This search goes through 8 crystals that contain antimony, one at a time, until one shows a minimum direct gap of 1.95 eV within 0.05 eV. Method: PBEsol0 in PySCF. These calculations use structures previously relaxed with PBEsol.

Known mean atomic mass of each candidate:

| candidate | mean atomic mass (u) |
|---|---|
| Al2SbAs (P-4m2) | 63 |
| VFeSb (half-Heusler) | 76 |
| Al2SbAs (R3m) | 63 |
| B2SbP (P-4m2) | 44 |
| InSb (zinc blende) | 118 |
| In4SbAs3 (P3m1) | 101 |
| GaAlSb2 (P3m1) | 85 |
| AlGa3Sb2As2 (P-4m2) | 79 |

Earlier results for crystals that contain antimony show that those with a higher mean atomic mass mostly have a smaller minimum direct gap. This guides the choice.

AlGa3Sb2As2 is calculated first and gives 1.60 eV.

That is below the target, so the next candidate should have a lower mean atomic mass: Al2SbAs (P-4m2), whose mean atomic mass is 63 u. It gives 2.00 eV.

Found after two runs: this crystal is within the tolerance of the target value.